Among 10 crystals of space group Pnma, which one has a maximum zone-centre phonon frequency without LO shift of 635 cm⁻¹, within 20 cm⁻¹? MACE-MPA-0 calculations in MACE are run for one candidate at a time.

Volume per atom for each candidate, from earlier calculations:

```
candidate  volume per atom (Å³)
HfCrC                      13.0
CuPSe                      19.7
NaCdSb                     27.5
Co2NiB                      9.4
HfMoC                      14.0
CuBiTe2                    30.6
CuBiO2                     15.0
CdAl2O4                    10.8
HfWC                       13.9
V3C2                        9.7
```

For crystals of space group Pnma, earlier results indicate that the maximum zone-centre phonon frequency without LO shift is mostly lower where the volume per atom is larger. The search uses this to decide which candidate to try.

The first candidate is V3C2. Its maximum zone-centre phonon frequency without LO shift is 569 cm⁻¹. The result is below the target. Co2NiB has a smaller volume per atom (9.4 Å³) and is tried next. It gives 621 cm⁻¹. This crystal meets the target. Done.